A value of the biaxial strain in the (001) plane is sought for which Li2GaRh (F-43m) has a mean nearest-neighbour distance of 2.5670 Å, within 0.0010 Å. The mean nearest-neighbour distance is calculated with PBEsol using GPAW. The available settings are restricted to -2.4, -1.2, 0, +1.2 and +2.4 %.

The search is begun at +2.4 %, where 2.5922 Å is found. Because stretching a crystal usually moves its atoms apart, a value that is too high indicates on which side the search should continue. Accordingly, +1.2 % is tried next, and 2.5828 Å is obtained. On a straight line through the last two results the target lies near −0.8 %. This is approximated by −1.2 %, which gives 2.5674 Å. The target of 2.5670 Å is thus reached within the tolerance, and the search ends here.